This entry records a search over biaxial strain in the (0001) plane for CeYCo6B4 (P6/mmm). The target is a volume per atom of 10.451 Å³, within 0.030 Å³, and each run is a PBEsol calculation in the unnamed code. The available runs cover -3, -1.5, 0, +1.5 and +3 % and nothing in between.

Starting at 0 %, I obtain 10.599 Å³.

With the value too high, I used what is known from physics: stretching a crystal usually gives it more volume. That pointed me to −1.5 %, and the run gave 10.440 Å³. That is within the tolerance, so I ended the search here after two runs.